**The lattice parameter c of Te (P3_121) as a function of pressure**

At which pressure does the lattice parameter c of Te (P3_121) reach 5.961 Å, within 0.001 Å? Calculations with PBE+D3(BJ) in CP2K are used to answer this. Calculations are available at 0, 1.5, 3 and 4.5 GPa and at no other settings.

The search opens with a run at 4.5 GPa, which gives 5.948 Å. The value so far is too low. Since pressure usually shortens the lattice parameters, the next setting is 1.5 GPa, which gives 5.961 Å. Since this falls within the tolerance, the search is complete.